The question here is which of 11 crystals of space group P-3m1 has a volume per atom of 11.78 Å³, within 0.30 Å³, where the volume per atom is calculated with PBE+D3(BJ) in GPAW one candidate at a time.

Below, each candidate is shown with its mean atomic mass, known beforehand.

```
candidate  mean atomic mass (u)
PbBi4Te7                 161.36
TaPtSe2S2                 99.68
SiSn3Se8                  84.67
MgAl2H8                    7.85
PtSb2                    146.20
GaAuTeSe                 118.32
Mo2TeS3                   69.28
Ga2SeS                    62.62
Hf3V2S10                  63.86
TiTeS                     69.18
Ta2ZnS4                   79.36
```

Since earlier results for crystals of space group P-3m1 show that those with a higher mean atomic mass mostly have a larger volume per atom, we let the mean atomic mass guide which candidate comes next. For TaPtSe2S2, the first candidate, the calculation yields 19.63 Å³. That is too high, so a crystal with a lower mean atomic mass is next: Ga2SeS, whose mean atomic mass is 62.62 u. It gives 23.22 Å³. For Ga2SeS the result went away from the target despite its mean atomic mass, a reminder that the rule of thumb is only rough. The search continues. Because the result is too high, we choose MgAl2H8 next, whose mean atomic mass of 7.85 u is lower. Its value is 11.98 Å³. Since the result agrees with the target value, 11.78 Å³, within the tolerance, this is the crystal we wanted.